### Search for the biaxial strain in the (0001) plane that gives Ti2NbN3 (P-3m1) the wanted density

For Ti2NbN3 (P-3m1), the biaxial strain in the (0001) plane was sought at which the calculated density equals 6.466 g/cm³ within 0.010 g/cm³. All runs used PBE in VASP 6.6.1. Runs are restricted to -1.2, 0, +1.2 and +2.4 %.

The search begins at +2.4 %, where the result is 6.220 g/cm³. It is known that stretching a crystal usually lowers its density. With the current value too low, +1.2 % is chosen next and yields 6.307 g/cm³. Next, -1.2 % is chosen as the available setting nearest to -1.0 %, where a straight line through the last two results meets the target. It gives 6.461 g/cm³. This lies within the tolerance, so the search ends here.